Finding the volume per atom that gives Bi (Pm-3m) the pressure we want

We want to find the volume per atom at which Bi (Pm-3m) has a pressure of 2.3 GPa, give or take 1.0 GPa. To get there, we run PBEsol in the unnamed plane-wave code. We can only run it at 26.926, 29.44, 32.117, 33.455, 33.503 and 34.793 Å³, so those are the settings to pick from.

Starting at 33.503 Å³, we get 0.0 GPa. The value so far is too low, and we know that a smaller volume means a higher pressure. That points us to 33.455 Å³, which gives 0.1 GPa.

A linear estimate based on the last two runs says about 32.399 Å³. The nearest setting we have is 32.117 Å³, giving 2.5 GPa. This is close enough to 2.3 GPa, within the tolerance, so the search is done after three runs.